This search runs through 12 crystals of three elements one at a time, calculating the band gap with PBE+D3(BJ) in CP2K 2026.2, until one gives 1.18 eV within 0.20 eV.

Previous calculations provide the following formation energy for the candidates.

| candidate | formation energy (eV/atom) |
|---|---|
| SiPbN2 (R3m) | -0.18 |
| GeSn4C3 (P-4m2) | 0.84 |
| Ga6PN5 (P3m1) | -0.40 |
| Ge2N2O (Cmc2_1) | -0.48 |
| ZnCdSe2 (P3m1) | -0.59 |
| Cd3Te2Se (P3m1) | -0.40 |
| SrInGe (Pnma) | -0.51 |
| CsSrCl3 (Cmcm) | -2.44 |
| GeAsSe (Pnna) | -0.14 |
| Hg6Si2O7 (C2/m) | -1.23 |
| Al3As2P (I-4m2) | -0.49 |
| AlHO2 (Pnnm) | -2.34 |

The search is guided by earlier results for crystals of three elements, in which a higher formation energy mostly came with a smaller band gap. The first candidate is GeSn4C3. Its band gap comes out as 0.00 eV. The value is too low. The candidate GeAsSe has a lower formation energy, -0.14 eV/atom, and its result is 1.22 eV. With this result inside the tolerance, the crystal is identified and the search is complete after two runs.